# Determination of the number of layers at which GaS (R-3m) attains a target electron affinity

It was to be determined at which number of layers the electron affinity of GaS (R-3m) comes to 3.87 eV within 0.01 eV. Calculations were performed with GPAW with local orbitals at the PBE+D3(BJ) level. The accessible settings are restricted to 1, 2, 3 and 4 layers, and no runs are possible at any other value.

The first run, at 1 layer, gave 3.67 eV. A value below the target was obtained in the first run, which used a setting at one end of the range. The search is therefore continued on the one remaining side, with 2 layers. The result is 3.81 eV. The direction of the last step was correct, but a larger change was required. At 3 layers, 3.87 eV was obtained. The target of 3.87 eV is thus met within the tolerance, and the search is ended after three runs.

In the table below, each run described above is given in the order of execution.

```
layers	electron affinity (eV)
1	3.67
2	3.81
3	3.87
```